The aim of this part of the work was to locate the share of Ga replaced by Al for which the maximum zone-centre vibration frequency of Ga2TeS2 (I4_1md) equals 458.4 cm⁻¹ within a tolerance of 5.0 cm⁻¹. The calculations were carried out with PBEsol in the unnamed code. Since runs are possible only at 0, 25, 50, 75 and 100 %, the answer is restricted to these values.

We began at 100 %, where the calculation yields 474.4 cm⁻¹. With the first run at the edge of the range giving too high a value, the search could continue in one direction only, and the run at 75 % then gave 461.2 cm⁻¹. This is close enough to the target of 458.4 cm⁻¹ to fall within the tolerance, which ended the search.